### Matching a wanted isotopically pure lattice thermal conductivity at 300 K among crystals of space group I-42d

Among 8 crystals of space group I-42d, we look for one with an isotopically pure lattice thermal conductivity at 300 K of 5.99 W/(m K), within 0.40 W/(m K). The isotopically pure lattice thermal conductivity at 300 K is calculated with PET-MAD-S 1.6 in UPET 0.3.1 for one candidate after another.

Before any calculation, we already know the mean atomic mass of each candidate, as listed below.

\begin{tabular}{lr}
\hline
candidate & mean atomic mass (u) \\
\hline
InCuSe2 & 84.08 \\
GeSe2 & 76.86 \\
GaAgSe2 & 83.88 \\
LiBO2 & 12.44 \\
AgBO2 & 37.67 \\
GeS2 & 45.58 \\
GeO2 & 34.88 \\
GaCuSe2 & 72.80 \\
\hline
\end{tabular}

Among crystals of space group I-42d, a higher mean atomic mass has mostly gone together with a lower isotopically pure lattice thermal conductivity at 300 K in earlier results, and this guides our choice. The search opens with LiBO2. Its isotopically pure lattice thermal conductivity at 300 K is 32.89 W/(m K). This is too high, so we turn to a crystal with a higher mean atomic mass: InCuSe2, whose mean atomic mass is 84.08 u. It gives 6.18 W/(m K). The search is finished, since this crystal comes close enough to 5.99 W/(m K). It took two runs.